**Finding the biaxial strain in the (001) plane at which BaFe2S4 (I4/m) reaches a target volume per atom**

Problem: for BaFe2S4 (I4/m), which biaxial strain in the (001) plane brings the volume per atom to 23.40 Å³ within 0.05 Å³? Each trial is a PBE calculation in GPAW. Only the settings 0, +0.8, +1.6 and +2.4 % can be used for runs.

Run 1, at 0 %, gives 22.41 Å³. Because stretching a crystal usually gives it more volume, a result that is too low calls for +1.6 % next. It gives 23.06 Å³. By a straight line through the last two runs, the target lies at about +2.44 %. Running +2.4 %, the closest available, yields 23.40 Å³. The run at +2.4 % gives 23.40 Å³, close enough to 23.40 Å³. That ends the search after three runs.